The question is which of 11 crystals that contain tantalum has a longitudinal speed of sound of 6.71 km/s, to within 0.07 km/s. We answer it with PET-OMat-S calculations in UPET 0.3.1, one candidate at a time.

For every candidate, the mean atomic mass is already known and appears in the following table.

```
candidate   structure  mean atomic mass (u)
Ti2TaRu4Mo     P4/mmm                    97
Ta2CrW3C6          Cm                    86
TiTaNb2Ni8        R3m                    74
TaCrMo2P4        Pmm2                    69
TaNbN            P3m1                    96
TiTaCN           Pmm2                    64
TaMoN2          P-6m2                    76
Ta3V2CrC6         P-6                    64
TaWMo2P4         Pmm2                    85
TaVAl2O8           Cm                    34
Ta8Ni3Pt       I4_122                   152
```

Among crystals that contain tantalum, a higher mean atomic mass mostly goes with a lower longitudinal speed of sound in earlier results. We use this trend to choose the next candidate.

Starting with TaMoN2, we find a longitudinal speed of sound of 7.06 km/s.

To bring the value down, we select Ta2CrW3C6, whose mean atomic mass of 86 u is higher, and obtain 6.68 km/s.

This crystal therefore matches the target of 6.71 km/s, and the search stops after two runs.